### Finding the share of Te replaced by S at which Ge3Sn2Te3Se2 (Cm) reaches a given mean nearest-neighbour distance

A value of the share of Te replaced by S is looked for at which the mean nearest-neighbour distance of Ge3Sn2Te3Se2 (Cm) lies within 0.0100 Å of 2.7668 Å. The calculations are done in VASP with PBEsol. Runs are restricted to a fixed set of settings, namely 0, 33.3, 66.7 and 100 %.

First, the calculation is run at 66.7 %, giving 2.6122 Å.

Since the value is too low and the right direction is not yet known, a second run is made at 0 %. This gives 2.7676 Å.

This is within the tolerance, so the search is complete.

For exactly 2.7668 Å, a setting of about 0.3 % would be needed, if the runs are interpolated.